From 13 crystals of space group R3m that contain carbon, a crystal is to be identified whose density is 5.0 g/cm³, within 0.2 g/cm³. The density is obtained one candidate at a time from rev-vdW-DF2 calculations in VASP. The following table gives the mean atomic mass of all candidates, as known beforehand.

```
candidate	mean atomic mass (u)
Si4Ge3SnC2	47.3
Au4GeC2	126.4
SnB4C2	26.6
TaSiC2	58.3
Si3Ge2Sn2C3	50.3
HfSiSnC	84.3
Si4Ge2SnC3	41.2
GeSn4C3	72.9
SiPb6C3	130.7
ZrSi4Ge2C3	38.5
GePbCS	81.0
SiGe6C3	50.0
SiSn6C3	77.6
```

Earlier results for crystals of space group R3m that contain carbon show that those with a higher mean atomic mass mostly have a higher density. This guides the choice of candidates.

Starting with Si4Ge3SnC2, the calculated density is 4.5 g/cm³.

The result lies below the target. The next choice is therefore Si3Ge2Sn2C3, whose mean atomic mass of 50.3 u is higher. Its result is 4.9 g/cm³.

This crystal therefore satisfies the condition, and the search ends after two runs.